Search for a target band gap among crystals of three elements

The band gap of 9 crystals of three elements is calculated one candidate at a time, with r2SCAN in Quantum ESPRESSO, until one comes within 0.100 eV of 2.358 eV. The crystal structures were relaxed beforehand with PBE, a different method from the one used for these values.

The following table gives the known mean atomic mass of every candidate.

| candidate | mean atomic mass (u) |
|---|---|
| YAlNi (P-62m) | 58.2 |
| RuMoN2 (P-3m1) | 56.3 |
| HfTi3O8 (Cm) | 37.5 |
| Na3BrO (Pm-3m) | 33.0 |
| CaClF (P4/nmm) | 31.5 |
| Cs2NiF6 (Fm-3m) | 48.7 |
| Zr3TiS8 (Amm2) | 48.2 |
| Ag4BrCl3 (Pm-3m) | 77.2 |
| TiNb3Ru4 (P4/mmm) | 91.4 |

Among crystals of three elements, earlier calculations indicate that those with a higher mean atomic mass generally have a smaller band gap, and the selection was made on this basis.

1. Ag4BrCl3 is calculated first and gives 1.173 eV.
2. To raise the result, a candidate with a lower mean atomic mass is selected: YAlNi (58.2 u), giving 0.000 eV.
3. Contrary to the rule of thumb, YAlNi gives a value further from the target. The mean atomic mass is therefore not the sole factor, and the search goes on. To raise the result, a candidate with a lower mean atomic mass is selected: Na3BrO (33.0 u), giving 2.395 eV.

This crystal is therefore the one sought.